## Setting the density of Au (fcc) through the choice of pressure

For Au (fcc), which pressure brings the density to 19.50 g/cm³, within 0.03 g/cm³? Each trial is an EAM calculation in LAMMPS 22 Jul 2025. The available settings are 0, 1.5, 3, 4.5 and 6 GPa. There are no runs at any other setting.

The first run is at 0 GPa and gives 19.26 g/cm³. Current value: too low. The physics says that pressure raises the density, so the next setting is 3 GPa, and it yields 19.60 g/cm³. A straight line through the last two runs reaches the target at about 2.1 GPa. The nearest available setting is 1.5 GPa, which gives 19.43 g/cm³. So the target of 19.50 g/cm³ is bracketed by the neighbours 1.5 GPa and 3 GPa, yet both fall outside the tolerance. That ends the search with no setting found. 1.5 GPa is closest, giving 19.43 g/cm³. On a straight line between the two, the target would sit at about 2.1 GPa.